At which strain along [0001] under uniaxial stress does the transverse strain of InN (wurtzite) reach 0.12 %, within 0.03 %? We answer this with calculations using PBEsol in VASP 6.6.1. For this question, the runs are limited to -1, -0.5, +0.5 and +1 %. Other settings cannot be computed here.

The calculation at -1 % comes first and gives 0.28 %. The current result is too high. We can use what we know, namely that a crystal that is stretched in one direction usually shrinks across it, to pick +0.5 % as the next setting. It gives -0.14 %.

If we draw a straight line through the last two results, it hits the target at about -0.43 %. We run the nearest available setting, -0.5 %, and get 0.14 %. We have hit the target of 0.12 % closely enough, so no more runs are needed. In total the search took three runs.